What share of Ba replaced by Ca gives BaTiO3 (cubic perovskite) a band gap of 2.08 eV, within 0.01 eV? PBEsol+U calculations in SIESTA 5.4.2 provide the answer. These calculations use structures previously relaxed with PBE. Calculations are available only at 0, 25, 50, 75 and 100 %.

At 75 %, the first run gives 2.14 eV.

The value is too high. With one run the direction is unknown, so a second is made at 50 %, giving 2.09 eV.

This meets the target: at 50 % the value is 2.09 eV, found after two runs.